We want the pressure at which Al2Cu (I4/mcm) has a shortest interatomic distance of 2.423 Å, to within 0.004 Å, and we find it with PBE calculations in the unnamed code. The choice is limited to the settings that can actually be calculated, namely -2, -1, 0, 0.9, 2.1, 4.5, 9, 15, 22.5 and 30 GPa.

A first calculation at 9 GPa yields 2.372 Å. The value so far is too low. Since pressure usually brings the atoms closer together, the next setting to try is -1 GPa, which gives 2.446 Å. Drawing a straight line through the last two results puts the target near 2.11 GPa. We take 2.1 GPa, the closest setting on offer, and get 2.420 Å. With 2.420 Å at 2.1 GPa, the target is met after three runs.